Searching among crystals that contain tin for a crystal with a chosen density

This search looks among 12 crystals that contain tin for a density of 6.3 g/cm³ within 0.2 g/cm³. Each candidate is calculated in turn with PBE in GPAW. For all candidates the mean atomic mass is known in advance, as the table shows.

```
candidate    structure  mean atomic mass (u)
BaSnO2F2           R3m                    54
CdSn3O4         P4/mmm                    67
Sn2SN2        P6_3/mmc                    59
K2HgSnCl6       P4/mmm                    61
Si12SnC3          P3m1                    31
Sc2SnTe2S2       I-4m2                    75
CaLi4HgSn2        R-3m                    63
SnPb2Se3        I4/mmm                   128
Ti2SnO6             C2                    34
Ni3Cu2AgSn2       Pmm2                    81
LaCeCu2Sn2       P-3m1                   107
Si2Ge2SnC         P3m1                    55
```

Among crystals that contain tin, a higher mean atomic mass has mostly gone with a higher density in earlier results, and the choice here follows this.

1. A first calculation on LaCeCu2Sn2 yields 7.3 g/cm³.
2. Since the result is too high, Ni3Cu2AgSn2 is chosen next for its lower mean atomic mass of 81 u, and it gives 9.3 g/cm³.
3. That is further from the target than before, so the mean atomic mass of Ni3Cu2AgSn2 did not predict it well. The search continues. Since the result is too high, Ti2SnO6 is chosen next for its lower mean atomic mass of 34 u, and it gives 2.9 g/cm³.
4. Next, Sn2SN2 is chosen, since its mean atomic mass of 59 u lies nearest to the 59 u given by a straight line through the last two results. It gives 6.4 g/cm³.

Being within the tolerance, this crystal concludes the search.